Calculations with TPSS in VASP 6.6.1 are run on 10 crystals of four elements, one after the other, until one has a formation energy of -0.8009 eV/atom within 0.1000 eV/atom.

Known values of the mean atomic mass for all candidates:

| candidate | structure | mean atomic mass (u) |
|---|---|---|
| Cs2SrV4O12 | P4/mmm | 39.43 |
| Ca2ScTaO6 | Fm-3m | 40.21 |
| MgCd2Se2S | P3m1 | 73.19 |
| BaCaTi2O6 | Amm2 | 36.91 |
| LiGaAgPt | F-43m | 94.90 |
| Y2SiGeO7 | Cm | 35.50 |
| TaNbCN | P-6m2 | 74.97 |
| BaCaZr2O6 | Amm2 | 45.59 |
| AlGaIn4As6 | Cm | 83.79 |
| YScTa2O8 | P2 | 51.98 |

For crystals of four elements, a higher mean atomic mass mostly goes with a higher formation energy. The choice of candidate follows this. BaCaZr2O6 is calculated first. The formation energy is -3.3130 eV/atom. The result falls short of the target. We move to AlGaIn4As6, with a higher mean atomic mass of 83.79 u, and get -0.2563 eV/atom. From a straight line through the last two points, the target lies near a mean atomic mass of 76.98 u. We take TaNbCN, at 74.97 u, and get -0.7691 eV/atom. This meets the target of -0.8009 eV/atom. The search ends here.